To find the pressure at which CaCd2P2 (P-3m1) had a minimum optical phonon frequency of 83.1 cm⁻¹, within 0.6 cm⁻¹, a series of PBEsol calculations was run in VASP 6.6.1. The calculations were restricted to the settings 0, 1.5, 3 and 6 GPa, and no other values were accessible.

The search began at 0 GPa, which gave 76.1 cm⁻¹.

At the outermost setting the value was too low. This left the settings on one side only, and of these 3 GPa was taken next. It gave 83.3 cm⁻¹.

The search was therefore finished, having reached 83.1 cm⁻¹ within the tolerance.